### Candidates for a given volume per atom among crystals that contain ruthenium

Among 12 crystals that contain ruthenium, a crystal with a volume per atom of 14.68 Å³, within 0.30 Å³, is sought. Candidates are calculated one after the other with PBE in the unnamed code. Each candidate is listed below with its mean atomic mass, which was known beforehand.

```
candidate	mean atomic mass (u)
TiCo3Ru3Mo (Pm)	78
Lu2Ru3Si5 (Ibam)	79
BaCaRuO4 (I4mm)	49
TiRu (CsCl type)	74
CoNiRuGe6 (P3m1)	73
Cu3Ru (Fm-3m)	73
RuWO4 (Cmmm)	58
Al3Ru4Ge (Im-3m)	70
TiRuPb2O6 (P4/mmm)	66
LaRu2As2 (I4/mmm)	98
HgRuBiP (R3m)	135
Al4CoRu3 (Im-3m)	59
```

The selection is guided by a trend seen in earlier results for crystals that contain ruthenium: where the mean atomic mass is higher, the volume per atom is mostly larger as well.

1. A first calculation was made for Lu2Ru3Si5, giving 16.03 Å³.
2. The last result lies above the target, which points to a crystal with a lower mean atomic mass. Al3Ru4Ge, at 70 u, produces 13.55 Å³.
3. The linear estimate based on the last two results is a mean atomic mass of about 74 u. Since TiRu, with 74 u, comes nearest among the remaining candidates, it was chosen, and 14.63 Å³ was found.

A value of 14.63 Å³, obtained for TiRu, meets the target of 14.68 Å³, so no further candidates were calculated after three runs.